**Finding a target mean nearest-neighbour distance among crystals that contain zirconium**

The aim was to find which of 14 crystals that contain zirconium had a mean nearest-neighbour distance of 2.122 Å, within 0.020 Å. The mean nearest-neighbour distance was calculated for one candidate at a time with AM05 in Quantum ESPRESSO.

Known values of mean atomic mass for the candidates are listed below.

```
candidate      structure  mean atomic mass (u)
ZrZnAg2Se4         I-42m                  86.0
Ba2ZrSnO6          Fm-3m                  58.1
Zr2RuB          P6_3/mmc                  73.6
ZrHfO4              Cmmm                  55.6
ZrSiC2              P3m1                  35.8
KLaZr2O6           Fm-3m                  45.6
Zr2C           CdI2 type                  64.8
ZrNbC2              R-3m                  52.0
Zr2RuSi         P6_3/mmc                  77.9
Zr2HfCN2            P3m1                  66.8
ZrHfCN            P4/mmm                  73.9
ZrO2            fluorite                  41.1
ZrHf2C2N            P3m1                  81.0
ZrCoSb      half-Heusler                  90.6
```

Among crystals that contain zirconium, a higher mean atomic mass mostly went with a larger mean nearest-neighbour distance in earlier results, and the search made use of this.

1. The first candidate was ZrHf2C2N, with a mean nearest-neighbour distance of 2.278 Å.
2. The value exceeded the target, so the search moved to a lower mean atomic mass, taking Zr2HfCN2 (66.8 u). It gave 2.274 Å.
3. To bring the value down, a lower mean atomic mass was needed. ZrNbC2, with a mean atomic mass of 52.0 u, came next and gave 2.257 Å.
4. Being too high, this pointed to a crystal with a lower mean atomic mass. The choice was ZrO2, with 41.1 u, and it gave 2.193 Å.
5. This was too high, so a crystal with a lower mean atomic mass came next: ZrSiC2, with a mean atomic mass of 35.8 u. It gave 1.951 Å.

No crystal was found. Over five runs, the computed values, together with the search rule, narrowed the expected mean atomic mass to the range from 35.8 u to 41.1 u. No untried candidate lay in this range. The closest computed value was 2.193 Å, for ZrO2.